## Which of the crystals of four elements has the wanted effective hole mass

Target: an effective hole mass of 1.494 mₑ, within 0.070 mₑ. Candidates: 15 crystals of four elements. Each is calculated in turn with PBEsol in VASP 6.6.1.

Known values of the minimum direct gap, from earlier calculations:

```
candidate    structure  minimum direct gap (eV)
TaAu3Te2Se2       Cmm2                     1.10
Al2Ga6As7P        P3m1                     0.62
Si2GeSn3N8          Cm                     1.13
SiGeSnSe6           P2                     0.32
RbSr2AsI2        P-6m2                     0.82
AlGaIn6N8         P3m1                     0.32
Mg2Zn2OF6         Pmmn                     3.68
VInGeC             R3m                     0.58
B4SbAsP2            Cm                     0.92
MgHg2PbS4         P3m1                     0.45
La2YAlO6          Amm2                     3.04
TiSi2GeO8           Pm                     1.35
RbYMg4As4         P2/m                     0.82
TlGeI2Br            Cm                     0.86
ZrHfTi2O8         C2/m                     2.15
```

Earlier results for crystals of four elements suggest that a larger minimum direct gap usually comes with a larger effective hole mass. The search uses this.

1. Al2Ga6As7P comes first. Its effective hole mass is 0.148 mₑ.
2. Too low. Next comes ZrHfTi2O8, with a larger minimum direct gap of 2.15 eV. Result: 1.996 mₑ.
3. The last two results, joined by a straight line, reach the target at a minimum direct gap of about 1.73 eV. Of those left, TiSi2GeO8 (1.35 eV) is closest. It gives 1.510 mₑ.

The result lies within the tolerance, so this is the crystal being sought.